Target band gap: 0.6 eV, within 0.1 eV. Candidates: 11 crystals that contain gallium. Calculated one by one, PBE, Quantum ESPRESSO. Geometry came from an earlier relaxation with PBEsol, not with the method used here.

Table of candidates with their known mean atomic mass:

```
candidate   structure  mean atomic mass (u)
AlGaInN3           Cm                 42.26
Al5GaSb6         Pmm2                 77.93
SrGa4          I4/mmm                 73.30
AlGa2In3N6       P31m                 49.58
Zr2GaBiTe2      P-4m2                119.39
ScGaO3           P3m1                 32.54
GaInTl2F6       Fm-3m                 70.73
AlGa4In3P8         Pm                 56.13
ScGaO3            R32                 32.54
GaAgHg2S4      Pmn2_1                 88.38
AlGa5As6         P3m1                 68.76
```

Among crystals that contain gallium, earlier results link a higher mean atomic mass to a smaller band gap in most cases. The choice follows this.

Started with AlGaInN3. Got 1.3 eV.

Over target, so higher mean atomic mass next. Candidate AlGa4In3P8, mean atomic mass 56.13 u. Result: 1.2 eV.

Too high. Next comes AlGa5As6, whose mean atomic mass is higher at 68.76 u. Its result is 0.6 eV.

So this crystal meets the target of 0.6 eV. Search finished after three runs.